Here the target is a density of 3.80 g/cm³ for Na3Sc3Ga2N6 (P-6), within 0.01 g/cm³, and the quantity we vary is the biaxial strain in the (0001) plane. Calculations are done with PBEsol in VASP. Keep in mind that calculations are available only at -0.8, 0, +0.8 and +1.6 %, so the answer has to be one of these settings.

A first run at +1.6 % gives 3.76 g/cm³. So far the result is too low. Recall that stretching a crystal usually lowers its density. Following that, we try 0 % next and obtain 3.85 g/cm³. From the last two runs, a linear estimate gives roughly +0.89 %. The closest available choice is +0.8 %, where we find 3.80 g/cm³. The target is met within the tolerance, and the search is complete.